Here the question is which of 9 crystals that contain germanium reaches a band gap of 1.0 eV, within 0.2 eV. The candidates are calculated with GLLB-SC in GPAW 26.7.0, one at a time. The crystal structures were relaxed beforehand with PBE, a different method from the one used for these values. Each candidate's mean atomic mass is known in advance. The values are as follows.

| candidate | structure | mean atomic mass (u) |
|---|---|---|
| Si9Ge | I-4 | 33 |
| GeSn3O8 | Cmmm | 46 |
| Si2GeSnO8 | P1 | 31 |
| Si2Ge3Sn | I-4m2 | 65 |
| GeSnO3 | Amm2 | 48 |
| GeO2 | R32 | 35 |
| Ge2SnN4 | Cc | 46 |
| HfGeO4 | Cmmm | 53 |
| MgGeSe2 | P3m1 | 64 |

The choice is guided by earlier results for crystals that contain germanium. In these, a higher mean atomic mass mostly comes with a smaller band gap.

The first candidate is GeSn3O8, with a band gap of 2.5 eV. Too high. HfGeO4, with a higher mean atomic mass of 53 u, comes next. It yields 3.6 eV. With HfGeO4, the value moved away from the target rather than towards it. The mean atomic mass alone does not decide the outcome, so the search goes on. Since the value is above the target, a crystal with a higher mean atomic mass comes next. Si2Ge3Sn, whose mean atomic mass is 65 u, yields 0.5 eV. Joining the last two results with a straight line points to a mean atomic mass near 63 u. The closest remaining candidate is MgGeSe2, at 64 u, which yields 0.9 eV. This matches the target within the tolerance, so this crystal is the one we were looking for.